At what strain along [0001] under uniaxial stress does Li3N (P6/mmm) reach a minimum direct gap of 1.456 eV, within 0.007 eV? Calculations with LDA in Elk 10.4.9 can answer that, as follows. The atomic positions and cell shapes were taken from a prior PBEsol relaxation. Of all the settings one might want, only -1, -0.5, 0, +0.5 and +1 % can actually be computed.

Starting at +1 %, the calculation gives 1.341 eV. The first run used a setting at one end of the range, and its value came out too low. That leaves only the settings on one side, so the next run uses 0 %. It gives 1.407 eV.

Still short of the target, though moving the right way, so I continued to −1 %, which gives 1.474 eV. A straight line through the last two runs reaches the target at about −0.73 %. The nearest available setting is −0.5 %, which gives 1.440 eV. The neighbouring settings −1 % and −0.5 % give results on either side of 1.456 eV, but both miss the tolerance, and there is nothing in between to try. The better of the two is −0.5 %, with 1.440 eV. Linear interpolation between them suggests the target would be reached at about −0.74 %.